We search among 9 crystals that contain mercury for a crystal with an effective electron mass of 0.072 mₑ, within 0.010 mₑ. We calculate the effective electron mass for one candidate at a time with PBE+D3 in SIESTA 5.4.2. The table below gives the band gap of every candidate from earlier calculations.

| candidate | structure | band gap (eV) |
|---|---|---|
| Zn2HgS3 | P6_3mc | 0.93 |
| Mg3HgTeS3 | Cm | 1.10 |
| MgHgBr4 | P-4m2 | 2.21 |
| MgCdHgTe3 | C222 | 0.89 |
| MgHgI4 | P-4m2 | 1.96 |
| Mg2HgS3 | P6_3mc | 1.40 |
| MgHgS2 | P-4m2 | 1.35 |
| Mg2CdHg3Te6 | C2 | 0.71 |
| Mg2CdHg2S5 | I-4m2 | 1.12 |

For crystals that contain mercury, a larger band gap mostly goes with a larger effective electron mass in earlier results. We use this trend to choose the next candidate.

The first candidate is Mg3HgTeS3, whose effective electron mass comes out at 0.175 mₑ.

A smaller band gap should lower the result, so we calculate MgCdHgTe3, with 0.89 eV, and find 0.079 mₑ.

With this result inside the tolerance, the search identifies this crystal and concludes after two runs.